Finding a crystal with the right density among crystals that contain zirconium

Here there are 12 crystals that contain zirconium, and the goal is the one whose density comes to 2.55 g/cm³, within 0.20 g/cm³. Each candidate is calculated separately with PBE, using VASP 6.6.1.

We already know the mean atomic mass of all the candidates:

| candidate | structure | mean atomic mass (u) |
|---|---|---|
| ZrAl3B3N | R3m | 27 |
| ZrNb2N3 | P-6m2 | 53 |
| Zr3SnO8 | P1 | 43 |
| Zr3S2 | P6/mmm | 68 |
| Mg5ZrN2 | P6/mmm | 30 |
| Zr3S | P6_322 | 76 |
| ZrPbO4 | F-43m | 60 |
| ZrHf2Ge3 | Cmcm | 111 |
| Zr2Si3 | P4/mmm | 53 |
| MgZr2N2 | P4/mmm | 47 |
| ZrTiGe4 | Amm2 | 72 |
| Y3Zr2F | I4/mmm | 78 |

Among earlier results for crystals that contain zirconium, those with a higher mean atomic mass mostly have a higher density, so that is what guides the choice here. We start with ZrHf2Ge3, and its density comes out as 9.91 g/cm³. We're above the target, so we pick Mg5ZrN2, whose mean atomic mass of 30 u is lower. That gives 2.57 g/cm³. This is the one we wanted, and the search ends after two runs.